Task: find which of 11 crystals that contain tin has an effective hole mass of 0.77 mₑ, within 0.06 mₑ. The effective hole mass is calculated for one candidate at a time, with SCAN in VASP 6.6.1. Geometry relaxation was done with a different method, PBE, before these calculations.

Earlier runs already give the band gap for all candidates. See the table.

```
candidate,band gap (eV)
Hf2SiSnO8 (Immm),2.52
ZnSnN2 (Pna2_1),0.33
Si2Ge3Sn (I-4m2),0.35
Hf2SiSnO8 (I-4m2),3.82
Cs2Sn2Br3Cl3 (Amm2),1.33
HfSn5C6 (P31m),1.82
Hf2TiSnPb4O12 (Imm2),2.70
Mg6ZnSnSe8 (C2/m),0.58
Hf3SnO8 (Pmm2),3.09
SrSn2PbO6 (I-42m),1.81
Ge4SnTe4S (R3m),0.62
```

Earlier results on crystals that contain tin are used here. In that group, the effective hole mass is mostly larger where the band gap is larger.

Start: Si2Ge3Sn, with an effective hole mass of 0.07 mₑ. The value falls short. A crystal with a larger band gap should help. Cs2Sn2Br3Cl3, at 1.33 eV, gives 0.18 mₑ. Too low. Next is a crystal with a larger band gap: HfSn5C6, at 1.82 eV. It gives 0.39 mₑ. The last two results, on a straight line, point to a band gap of about 2.71 eV. Hf2TiSnPb4O12 (2.70 eV) is nearest and gives 0.64 mₑ. A linear estimate puts the target at about 3.16 eV in band gap. The nearest candidate left is Hf3SnO8, with 3.09 eV. Result: 1.45 mₑ. The search ends here without a match. The expected band gap lies between 2.70 eV and 3.09 eV. This follows from the data collected and the rule used to pick candidates. The untried candidates all lie outside this range. Hf2TiSnPb4O12 came closest, with 0.64 mₑ.